At which pressure does MgSe (rock salt) reach a width of the top valence band of 2.38 eV, within 0.02 eV? Runs with r2SCAN in the unnamed plane-wave code answer this. The grid of settings is fixed at -2, 0, 0.3, 0.7, 1.5, 3, 5, 7.5 and 10 GPa, so every run has to use one of these.

Run 1: 10 GPa, result 2.86 eV. Run one sat at the edge of the available settings and came out too high. With one side left to search, 3 GPa is next. Result: 2.60 eV. Straight-line estimate: -2.92 GPa. Next run at -2 GPa, the nearest available, returns 2.38 eV. Done: 2.38 eV at -2 GPa. Three runs in all.